For WMo3S8 (Imm2), we are looking for the biaxial strain in the (010) plane that gives a band gap of 1.00 eV within 0.02 eV. Each run is an optB88-vdW calculation in CP2K. For now, the set of settings we can run is limited to -2, -1, 0, +1 and +2 %.

First up is the run at 0 %, which gives 0.93 eV.

Since the value is too low and one run can't show the direction, we checked -1 % as well, which gives 0.97 eV.

Drawing a straight line through the last two results puts the target near -1.8 %. We ran the closest available setting, -2 %, and got 1.01 eV.

This meets the target of 1.00 eV within the tolerance, and the search is finished.